**Tuning the density of BeO (wurtzite) through the biaxial strain in the (10-10) plane**

It is to be determined at which biaxial strain in the (10-10) plane a density of 3.011 g/cm³ ± 0.007 g/cm³ is obtained for BeO (wurtzite). PBEsol calculations are run in ABINIT for this. The runs are restricted to 0, +0.8, +1.6 and +2.4 %.

First, 0 % is tried. This gives 3.028 g/cm³.

It is known that stretching a crystal usually lowers its density. With the current value too high, the search was therefore moved to +1.6 %, which gave 2.956 g/cm³.

As the target is bracketed by 0 % and +1.6 %, the run at +0.8 % is made next. It gives 2.992 g/cm³.

A setting that meets the tolerance was not found. The results at 0 % and +0.8 %, which are neighbours among the available settings, lie on either side of 3.011 g/cm³, and the one at 0 % is closest, with 3.028 g/cm³. By linear interpolation, 3.011 g/cm³ would be reached at about +0.38 %.